Problem: find the biaxial strain in the (001) plane for which the density of TaW2 (Fmmm) equals 18.58 g/cm³ within a tolerance of 0.02 g/cm³. Calculations use r2SCAN in the unnamed code. Consider only -0.75, 0, +0.75 and +1.5 %, since runs at any other setting are not possible here.

We begin at 0 % and obtain 18.45 g/cm³. The value so far is too low. Since stretching a crystal usually lowers its density, the next setting is -0.75 %. It gives 18.59 g/cm³.

Since this agrees with the target 18.58 g/cm³ within the tolerance, the search stops here. An interpolation between the calculated points places an exact 18.58 g/cm³ at roughly -0.696 %.